Target: a density of 3.78 g/cm³ for Al4SbAs3 (P-43m), to within 0.01 g/cm³, by varying the biaxial strain in the (001) plane. Calculations were done with PBEsol in VASP 6.6.1. Calculations can only be run at the following settings: 0, +0.75, +1.5 and +2.25 %.

At 0 % the result is 3.86 g/cm³.

Because stretching a crystal usually lowers its density, a result that is too high calls for a move towards +1.5 %. That run gives 3.81 g/cm³.

Drawing a straight line through the last two results suggests about +2.40 %. The nearest setting we can use is +2.25 %, giving 3.78 g/cm³.

That meets the tolerance, and the search finishes after three runs.